We have 11 crystals of four elements. We want one with a minimum direct gap of 2.218 eV, give or take 0.060 eV. Each candidate is calculated separately with r2SCAN+rVV10 in VASP 6.6.1. Earlier calculations already give the volume per atom for each candidate. The table shows them.

\begin{tabular}{lrr}
\hline
candidate & structure & volume per atom (Å³) \\
\hline
Sn8Te3Se4S & Pm & 28.97 \\
Ga3InAsP3 & P3m1 & 22.01 \\
GeBi2Sb2Se7 & P3m1 & 27.07 \\
NaAuC2N2 & R-3 & 16.64 \\
WMoTe3Se & P2\_1/m & 24.66 \\
ScGe2SbSe5 & P3m1 & 23.94 \\
AlGaAu2S4 & I-4 & 20.71 \\
GaBAsN & Amm2 & 16.35 \\
SrZr2PbO6 & P4/mmm & 14.25 \\
NbTl3P2Cl2 & Fmm2 & 29.14 \\
ZrSnSe3S & P3m1 & 25.33 \\
\hline
\end{tabular}

Earlier results for crystals of four elements show a trend. Those with a larger volume per atom mostly have a smaller minimum direct gap. We use this to guide the choice.

Take ScGe2SbSe5 first. It gives 0.754 eV. Below target. We go to SrZr2PbO6, with its smaller volume per atom of 14.25 Å³, and get 3.587 eV. The last two results define a straight line. That line reaches the target near a volume per atom of 18.93 Å³. So we take AlGaAu2S4, at 20.71 Å³, and get 0.830 eV. Fit a line through the two latest results. It suggests a volume per atom of roughly 17.46 Å³. Among the rest, NaAuC2N2 is closest with 16.64 Å³. That gives 1.526 eV. The result is too low, so the next volume per atom should be smaller. GaBAsN has 16.35 Å³. It gives 1.920 eV. Here is where the search ends. The results so far, together with the rule we searched by, put the wanted crystal at a volume per atom between 14.25 Å³ and 16.35 Å³. None of the untried candidates falls in that window. The closest we got was GaBAsN, at 1.920 eV. That took five runs in total.